Here I determine, with r2SCAN calculations in VASP, the strain along [110] under uniaxial stress at which InAs (zinc blende) has a mean nearest-neighbour distance of 2.6405 Å within 0.0007 Å. I could only run the calculations at -2.25, -1.5, -0.75 and 0 %.

Starting at 0 %, I get 2.6453 Å. The last result was too high. Since stretching a crystal usually moves its atoms apart, the target lies toward −1.5 %, and that run gave 2.6351 Å. From a straight line through the last two points, the target should lie at about −0.71 %. The closest setting I can use is −0.75 %, and it gives 2.6401 Å. It meets the target of 2.6405 Å within the tolerance, so I made no further runs.